The question is at which share of O replaced by N the maximum gap near the Fermi level of TiGe3O8 (C2/m) reaches 1.67 eV, within 0.06 eV. This can be answered with calculations using PBEsol in GPAW. Of all the settings one might want, only 0, 4.17, 6.25 and 12.5 % can actually be computed.

A first run at 12.5 % comes out at 0.53 eV. At an end of the range, the first value was too low. There is nothing further out to try, so the search steps inward to 6.25 %, where the value is 0.77 eV. The result moved toward the target but did not reach it. A run further along, at 4.17 %, gives 0.80 eV. Still short of the target, though moving the right way, so I continued to 0 %, which gives 1.67 eV. This result is close enough to 1.67 eV, and the search ends after four runs.